At what biaxial strain in the (0001) plane does the volume per atom of SnC (P6_3mc) come to 17.413 Å³, within a tolerance of 0.050 Å³? This is settled by calculations at the PET-OMat-S level in UPET. Calculations are, however, available only at 0, +1.2, +2.4 and +3.6 %, so the answer must be drawn from these settings alone.

At 0 %, the calculation yields 16.400 Å³. +2.4 % is the setting taken next. The reasoning is straightforward: the value is at present too low, and stretching a crystal usually gives it more volume. At +2.4 % the calculation gives 17.078 Å³. Taking the last two results to lie on a straight line gives an estimate of about +3.6 %, and the run is made at the nearest available setting, +3.6 %. It gives 17.428 Å³. This agrees with the target of 17.413 Å³ to within the tolerance, and the search ends after three runs.